The aim is to find the biaxial strain in the (001) plane at which the in-plane stress of Ga2O3 (C2/m) reaches -4.2 GPa, within 0.7 GPa. Calculations with PET-OMat-S in UPET 0.3.1 are used to answer this. Runs can be performed at -2.4, -1.2, +1.2 and +2.4 %, and at no settings in between.

At -2.4 %, the first calculation gives a value of -7.4 GPa. At this point the result is too low. It is known that more stretching needs more tensile stress. This points the search toward +1.2 %, where the value is 3.9 GPa.

A linear estimate from the last two results places the target near -1.4 %, so the next run is at -1.2 %, the closest available setting. It yields -3.8 GPa. The value is close enough to the target, and the search ends after three runs.

The table below lists all runs described above, in the order in which they were made.

```
strain (%)  in-plane stress (GPa)
-2.4                         -7.4
1.2                           3.9
-1.2                         -3.8
```